Here is how I searched the 9 crystals of space group Pmm2 that contain oxygen for one with a formation energy of −3.427 eV/atom, to within 0.070 eV/atom. Each formation energy was calculated separately with SCAN in VASP 6.6.1.

The table below lists the mean atomic mass of each candidate, which was already known.

| candidate | mean atomic mass (u) |
|---|---|
| TiPbBi2O6 | 76.90 |
| KNaNb2O6 | 34.39 |
| KScZr2O6 | 36.25 |
| BaHf2PbO6 | 79.75 |
| KLaZr2O6 | 45.64 |
| HfPbBi2O6 | 89.96 |
| ZrPbBi2O6 | 81.24 |
| SnPbBi2O6 | 83.99 |
| KLuZr2O6 | 49.25 |

Since earlier results for crystals of space group Pmm2 that contain oxygen show that a higher mean atomic mass mostly comes with a higher formation energy, I let this guide the choice.

To begin with I took TiPbBi2O6, which gave −1.750 eV/atom. That is too high, so next I took a crystal with a lower mean atomic mass: KScZr2O6, whose mean atomic mass is 36.25 u. It gave −3.384 eV/atom. That matches −3.427 eV/atom, so this crystal is the one the search was after.